To find a crystal among 12 crystals that contain aluminium with an effective hole mass of 0.435 mₑ (within 0.020 mₑ), candidates were calculated one after another at the LDA level using CP2K. Prior to these calculations, all structures were relaxed with PBEsol. The following table collects the band gaps of the candidates, which are known from earlier calculations.

| candidate | structure | band gap (eV) |
|---|---|---|
| Al5In2AsP6 | Cm | 1.4 |
| AlGa3In2N6 | Cm | 1.1 |
| Al3In3As5P | Cm | 0.6 |
| Al5In2Sb3AsP3 | Cm | 0.5 |
| Al2CS | R3m | 0.8 |
| Al3InAs4 | Pm | 1.1 |
| AlGa5As6 | Cm | 0.4 |
| Al2Ga3AsP4 | Cm | 1.4 |
| LaScAlBiO6 | Pm | 1.8 |
| Al4InAs2P3 | Imm2 | 1.3 |
| Al2GaN3 | Cm | 3.4 |
| Sc2Al3In2N7 | R3m | 0.8 |

In earlier results for crystals that contain aluminium, crystals with a larger band gap mostly had a larger effective hole mass as well, which guides the selection here.

The first candidate is Al3InAs4, with a calculated effective hole mass of 0.200 mₑ. As the result is too low, Al5In2AsP6 was taken next because of its larger band gap, 1.4 eV, and it gives 0.421 mₑ. This crystal is therefore the one that was looked for, and the search ends after two runs.